The question addressed here is what pressure gives TiTaRu2 (Heusler) a mean nearest-neighbour distance of 2.699 Å, allowing a deviation of 0.002 Å. It is answered by calculations with r2SCAN in VASP. Runs can be carried out at 0, 3, 6 and 12 GPa and at no other settings.

At 3 GPa, the initial calculation yields 2.688 Å. The result up to this point is too low. Given that pressure usually brings the atoms closer together, the setting 0 GPa is taken next, and it gives 2.699 Å. This result is close enough to the target, within the stated tolerance, and the search ends at this point.